### Searching crystals that contain zirconium for a target formation energy

The aim is to find, among 11 crystals that contain zirconium, a crystal whose formation energy is -1.675 eV/atom within 0.100 eV/atom. We use SevenNet-0 in SevenNet and calculate one candidate at a time. The mean nearest-neighbour distance of each candidate is known from previous calculations and is given in the table.

| candidate | structure | mean nearest-neighbour distance (Å) |
|---|---|---|
| Zr3HfN4 | Pm-3m | 2.2990 |
| ZrNbPb2O6 | R3m | 2.1392 |
| Zr3Hf2NbZn6 | Cmm2 | 2.7611 |
| Ca2ZrTiO6 | R3m | 2.0517 |
| ZrTiSn2O6 | P4/mmm | 2.1580 |
| ZrSiO4 | Pmmm | 1.9013 |
| Zr2HfPb3O9 | Cmmm | 2.2097 |
| ZrHfNb2W2 | Imm2 | 2.8592 |
| Ba3ZrHf2O9 | P4/mmm | 2.2764 |
| Zr2Hf3N5 | R-3m | 2.2630 |
| ErZrHf2 | Pmm2 | 3.1837 |

In earlier results for crystals that contain zirconium, a larger mean nearest-neighbour distance usually came with a higher formation energy. The search makes use of this. For ZrHfNb2W2, the first candidate, the formation energy is -0.067 eV/atom. We need a lower value, so we choose Zr3HfN4 with its smaller mean nearest-neighbour distance of 2.2990 Å. It gives -1.726 eV/atom. This is the crystal we were after, which ends the search after two runs.